I want to know at what strain along [110] under uniaxial stress the minimum optical phonon frequency of SrB6 (Pm-3m) comes to 149 cm⁻¹, within 1 cm⁻¹, and I determine this from PBEsol calculations run in GPAW 26.7.0. Runs are available only at -2.4, -1.6, -0.8 and 0 %.

A first calculation at 0 % yields 164 cm⁻¹. The first run was at the end of the setting range, and its value was too high. With only one direction left, I moved to -0.8 %, which gave 159 cm⁻¹. A linear estimate from the last two points puts the target near -2.40 %. I ran the closest setting, -2.4 %, and got 148 cm⁻¹. This is close enough to the target of 149 cm⁻¹, and the search ends after three runs.